## Screening crystals that contain iodine for a given effective hole mass

The aim is to find, among 11 crystals that contain iodine, one with an effective hole mass of 0.99 mₑ, within 0.03 mₑ. Candidates are calculated one after the other with PBEsol in VASP. Each candidate has a minimum direct gap from earlier calculations. These are listed below.

```
candidate,minimum direct gap (eV)
KNaI2 (R-3m),3.7
IClO (R-3),1.4
Cs2GePbI6 (Fm-3m),0.7
RbCdH2I3O (Cc),2.6
RbSr2AsI2 (P-6m2),0.8
BaSrI2F2 (R-3m),2.5
TlAg2I3 (Cmcm),2.0
SrCaI2F2 (R-3m),3.6
Cs2Tl2I3Cl3 (R3m),0.9
Li6ICl5 (Cmmm),5.5
CsNaPb2I6 (P4/mmm),1.2
```

For crystals that contain iodine, earlier results link a larger minimum direct gap to a larger effective hole mass in most cases. Candidates are chosen with this in mind.

The calculation for Cs2Tl2I3Cl3 comes first and yields 0.68 mₑ. Below target, so the next candidate is BaSrI2F2, with a larger minimum direct gap of 2.5 eV. It gives 0.75 mₑ. Since the value is below the target, the search moves to a larger minimum direct gap. SrCaI2F2, at 3.6 eV, yields 0.62 mₑ. Contrary to the rule of thumb, SrCaI2F2 lies further from the target. Factors other than the minimum direct gap play a part. The search goes on. Since the value is below the target, the search moves to a larger minimum direct gap. Li6ICl5, at 5.5 eV, yields 0.97 mₑ. The search ends with this crystal.